### InHgPSe (R3m): finding the share of In replaced by Ga that gives a target lattice parameter c

To find the share of In replaced by Ga at which InHgPSe (R3m) has a lattice parameter c of 21.0201 Å, within 0.0060 Å, a series of PBE0 calculations was run in the unnamed plane-wave code. Runs can be performed at 0, 7.69, 14.29 and 25 %, and at no settings in between.

The first run, at 0 %, gives 21.0992 Å. The opening run sat at one end of the available settings, and the value it produced was too high. The remaining candidates all lie on one side, so 14.29 % comes next. Its result is 21.0243 Å. The result lies within the tolerance, and the search is complete after two runs.